The goal is the pressure that brings the mean nearest-neighbour distance of HfTi2NbSi4 (Pmmm) to 2.5968 Å, with a tolerance of 0.0010 Å. The runs use PBEsol in SIESTA 5.4.2. Only the settings 0, 2.5, 5 and 7.5 GPa are available for runs.

At 0 GPa, the first calculation yields 2.6145 Å. Because pressure usually brings the atoms closer together, a result that is too high points to 2.5 GPa as the next setting. That run gives 2.6054 Å. The last two runs, joined by a straight line, point to roughly 4.9 GPa. At 5 GPa, the nearest available setting, the result is 2.5970 Å. This lies within the tolerance of the target, so the search ends here.

The runs described above appear below in the order in which they were carried out.

```
pressure (GPa)  mean nearest-neighbour distance (Å)
0                                            2.6145
2.5                                          2.6054
5                                            2.5970
```